Among 10 crystals of space group Cmcm, which has a mean nearest-neighbour distance of 1.726 Å, within 0.030 Å? We calculate the mean nearest-neighbour distance for one candidate after another with PBE in GPAW. The mean atomic mass is already known for each candidate:

| candidate | mean atomic mass (u) |
|---|---|
| Mg2Cd | 53.67 |
| CaGa | 54.90 |
| AuTe2Cl | 121.91 |
| Sc2Al3Mo4C3 | 49.22 |
| Si | 28.09 |
| Al2GaAs3 | 58.08 |
| MnNi2Ge2 | 63.52 |
| MgSeO4 | 27.88 |
| Zr2Ag | 96.77 |
| Co2NiSi6 | 38.34 |

For crystals of space group Cmcm, earlier results indicate that the mean nearest-neighbour distance is mostly larger where the mean atomic mass is higher. The choice of candidates follows this trend. Start with MnNi2Ge2. The result is 2.398 Å. This result is too high. A crystal with a lower mean atomic mass is tried next. That is Si, with a mean atomic mass of 28.09 u. It gives 2.356 Å. The result exceeds the target. We therefore choose MgSeO4, whose mean atomic mass is lower (27.88 u), and obtain 1.729 Å. The condition is satisfied, and the search is complete after three runs.